For SiO2 (P6_222), the minimum direct gap is to be brought to 5.65 eV, within 0.01 eV, by varying the biaxial strain in the (11-20) plane. Calculations with PBEsol in Quantum ESPRESSO supply the values. The geometries come from an earlier relaxation with r2SCAN. Only the settings -2, -1, 0, +1 and +2 % can be computed.

At 0 %, the starting point, the result is 5.83 eV. The result lies above the target. To learn which way to move, a second run is made at −2 %. It gives 5.92 eV. The result went the wrong way, so the next setting, +2 %, lies on the other side. It gives 5.65 eV. This meets the tolerance. The search is complete.